Our task is to find, among 12 crystals with the rock-salt structure, a crystal with a longitudinal speed of sound of 6.540 km/s, within 0.100 km/s. Each candidate is calculated in turn with PET-OMat-S, using UPET. Before starting, we list the volume per atom of each candidate, which is known from earlier calculations.

| candidate | volume per atom (Å³) |
|---|---|
| HgS | 21.7 |
| HfAs | 19.9 |
| SnSb | 29.5 |
| ScS | 17.8 |
| SnBi | 32.1 |
| GeSe | 22.8 |
| PbTe | 35.5 |
| ScSe | 20.6 |
| GeS | 20.1 |
| GeTe | 27.0 |
| SnS | 25.0 |
| NbP | 16.5 |

For crystals with the rock-salt structure, earlier results suggest that the volume per atom and the longitudinal speed of sound tend to move in opposite directions: a larger volume per atom mostly comes with a lower longitudinal speed of sound. This helps us choose among the candidates.

Beginning with NbP, we find a longitudinal speed of sound of 6.809 km/s. This is too high, so a crystal with a larger volume per atom is chosen next: ScS, with a volume per atom of 17.8 Å³. It gives 6.473 km/s. Since this is within the tolerance of the target, this crystal is the one we were looking for.